### Finding the thickness of a film with (100) faces that gives Ag2S3 (Fdd2) a chosen ionisation energy

HISS calculations in the unnamed plane-wave code are used to find the thickness of a film with (100) faces at which the ionisation energy of Ag2S3 (Fdd2) equals 6.44 eV to within 0.02 eV. The crystal structures used here had been relaxed beforehand with r2SCAN. Runs are available at 6, 9, 12 and 15 Å and at no other settings.

A first calculation at 9 Å returns 6.52 eV.

The value lies above the target. One point does not show the direction of change, so we try 12 Å next and get 6.44 eV.

With this result inside the tolerance, we stop after two runs.